For GaP (wurtzite), find the strain along [1-100] under uniaxial stress that gives a volume per atom of 20.123 Å³, to within 0.009 Å³. You compute each setting with PBEsol in VASP 6.6.1. For this task, you pick your runs from 0, +0.5, +1 and +1.5 % and from nothing else.

A first calculation at 0 % gives 20.063 Å³.

So far the result is too low. We know that stretching a crystal usually gives it more volume. This tells us which side to search, and the next run uses +0.5 %, which gives 20.122 Å³. With this result the search is complete.